# Finding the share of Ni replaced by Co at which Ni3RuSi8 (Pm-3m) reaches a set density of states near the Fermi level

Aim of these runs: find the share of Ni replaced by Co at which the density of states near the Fermi level of Ni3RuSi8 (Pm-3m) comes to 0.245 states/eV per atom within 0.010 states/eV per atom. Method: RPBE, program: GPAW. The structures were relaxed beforehand with PBE, not with the method used here. My calculations are restricted to 0, 33.3, 66.7 and 100 %, so the answer has to come from those runs.

Starting point: 0 %, giving 0.213 states/eV per atom.
The first run already sat at an end of the available settings and gave a value that is too low. Only one direction is left to try. I took 33.3 %, which gives 0.283 states/eV per atom.
No setting reaches 0.245 states/eV per atom within the tolerance. The neighbouring settings 0 % and 33.3 % give results on either side of it, but neither is close enough. The closest is 0 %, at 0.213 states/eV per atom. A straight line between the two results reaches 0.245 states/eV per atom at about 15 %.